The task: find the biaxial strain in the (111) plane at which Nb (bcc) has a density of 8.854 g/cm³, within 0.004 g/cm³. We calculate with PBEsol in ABINIT 10.8.3. The answer has to come from a fixed set of settings, because runs are possible only at -2.4, -1.2, 0, +1.2 and +2.4 %.

We start with -2.4 % and obtain 8.866 g/cm³.
So far the result is too high. We know that stretching a crystal usually lowers its density. This points us to 0 %, and the run there gives 8.815 g/cm³.
Between -2.4 % and 0 % the value crosses the target, so -1.2 % comes next. It yields 8.845 g/cm³.
We find no setting within the tolerance. The results for -2.4 % and -1.2 % enclose the target, 8.854 g/cm³, and -1.2 % lies closest at 8.845 g/cm³. Drawing a straight line between the two, we estimate the target at about -1.7 %.

The following table gathers each of these runs in the sequence we performed them.

\begin{tabular}{lr}
\hline
strain (\%) & density (g/cm³) \\
\hline
-2.4 & 8.866 \\
0 & 8.815 \\
-1.2 & 8.845 \\
\hline
\end{tabular}